## Young's modulus of CdSe (zinc blende) as a function of share of Se replaced by S

This search uses Stillinger-Weber in LAMMPS to find out at which share of Se replaced by S the Young's modulus of CdSe (zinc blende) comes to 87 GPa, within 1 GPa. The available settings are limited to 0, 25, 50, 75 and 100 %.

First up is 0 %, giving 78 GPa. Run one used an extreme setting, and its value was too low. That leaves settings on one side only, and 25 % comes next, giving 84 GPa. Since the last step helped but fell short, we continue to 50 %. The result is 89 GPa. The target of 87 GPa lies between what 25 % and 50 % give, and those two are neighbours, so no setting remains to try. Neither result is within tolerance. The best available is 50 % with 89 GPa, and linear interpolation suggests about 40 %.